Which biaxial strain in the (001) plane gives CdTe (zinc blende) a density of 5.927 g/cm³, within 0.009 g/cm³? Calculations with PBEsol in VASP settle this. Only -3, -2, -1 and 0 % are available as settings for the runs.

We begin with 0 %, which gives 5.824 g/cm³. So far the result is too low. We know that stretching a crystal usually lowers its density, so the next run uses -1 % and gives 5.863 g/cm³.

A straight line through the last two points meets the target at roughly -2.6 %. At -3 %, the nearest setting, we get 5.953 g/cm³. A straight line through the last two runs reaches the target at about -2.4 %. The nearest available setting is -2 %, which gives 5.906 g/cm³. No setting reaches 5.927 g/cm³ within the tolerance. The target lies between the results for -3 % and -2 %, but neither comes close enough. The closest is -2 %, with 5.906 g/cm³. A straight line between the two results reaches 5.927 g/cm³ at about -2.4 %.